This search concerned the biaxial strain in the (100) plane needed for TiPtSi (Pnma) to reach a volume per atom of 15.061 Å³, within 0.040 Å³. The volume per atom was calculated with r2SCAN, using VASP. Runs could be performed only at -2.4, -1.2, 0, +1.2 and +2.4 %.

Starting at 0 %, the first result was 14.773 Å³.
At this stage the result was too low. It is known that stretching a crystal usually gives it more volume, so the search moved to +2.4 %. There the value was 15.172 Å³.
A linear estimate from the last two runs put the target at about +1.7 %, so the next run was made at the nearest available setting, +1.2 %. It gave 14.969 Å³.
No setting met the tolerance. The neighbouring settings +1.2 % and +2.4 % bracketed the target of 15.061 Å³, and the nearer result came from +1.2 %, at 14.969 Å³. Linear interpolation between them placed the target at about +1.7 %.